# Search over strain along [110] under uniaxial stress for a target mean nearest-neighbour distance in SrLi4Se2Br2 (P4/mmm)

At which strain along [110] under uniaxial stress does the mean nearest-neighbour distance of SrLi4Se2Br2 (P4/mmm) come to 2.600 Å, within 0.001 Å? This is determined by calculations with PET-OMAD-S in UPET. The available settings are limited to -1.5, -0.75, 0, +0.75 and +1.5 %, and no runs are possible in between.

Starting at 0 %, the result is 2.610 Å. The result so far is too high, and stretching a crystal usually moves its atoms apart. On that basis the search continues with -1.5 %, which returns 2.600 Å. The search ends here, since the result is close enough to the target. Total: two runs.